The aim was to find the biaxial strain in the (001) plane at which SiO2 (C2/c) attained a minimum optical phonon frequency of 77.4 cm⁻¹ within 0.5 cm⁻¹. Calculations were performed with non-SCC DFTB in DFTB+ 25.1. Only the settings -4.5, -3, -1.5 and 0 % were available for the calculations.

The starting point was 0 %, with a result of 76.0 cm⁻¹. With the first result too low at an end of the available range, all remaining candidates lay on a single side. -3 % was tried next and gave 85.0 cm⁻¹. The target lay between the results at -3 % and 0 %, so the next run was made at -1.5 %, between them. It gave 77.3 cm⁻¹. The run at -1.5 % gave 77.3 cm⁻¹, which met the target of 77.4 cm⁻¹, after three runs in total. Interpolation between the runs indicated that exactly 77.4 cm⁻¹ would be reached at about -1.52 %.

The runs were performed in the sequence given in the following table.

| strain (%) | min. optical phonon at Γ (cm⁻¹) |
|---|---|
| 0 | 76.0 |
| -3 | 85.0 |
| -1.5 | 77.3 |